To locate the biaxial strain in the (0001) plane at which NaPO3 (R-3c) attains a minimum direct gap of 4.474 eV within 0.020 eV, we performed r2SCAN calculations in GPAW at several settings. Runs are available at -3, -1.5, 0, +1.5 and +3 % and at no other setting.

We begin at 0 %, where the calculation yields 4.548 eV. The result lies above the target. One run alone does not reveal the direction in which to move, so we try -3 % next and obtain 4.696 eV.

The linear estimate from the last two runs places the target at roughly +1.5 %, so the next run is made at +1.5 %, the nearest setting available. It gives 4.465 eV. The result therefore agrees with the target of 4.474 eV within the tolerance, and no further runs are needed.